### Matching a wanted band gap within crystals of two elements

The aim is to find, among 11 crystals of two elements, one whose band gap comes to 4.348 eV, within 0.080 eV. I ran PBEsol in Elk 10.4.9 for one candidate at a time. The structures used here had already been relaxed with HSE06.

Here are the candidates with their mean atomic mass, which I had before the search.

```
candidate           mean atomic mass (u)
ZnTe (P6_422)                      96.49
SiGe (P6_3mc)                      50.36
Ag3P (ReO3 type)                   88.65
WO3 (ReO3 type)                    57.96
BP (zinc blende)                   20.89
BN (zinc blende)                   12.41
InP (wurtzite)                     72.90
MgSe (zinc blende)                 51.64
Cu3P (ReO3 type)                   55.40
CdTe (wurtzite)                   120.00
GaN (zinc blende)                  41.87
```

The choice of candidates follows earlier results for crystals of two elements: there, those whose mean atomic mass is higher mostly have a band gap that is smaller.

I started with Cu3P, whose band gap came out as 0.596 eV. That is too low, so I moved to a crystal with a lower mean atomic mass: BN, at 12.41 u. It gave 4.306 eV. This crystal is the one I was looking for, so the search ends here.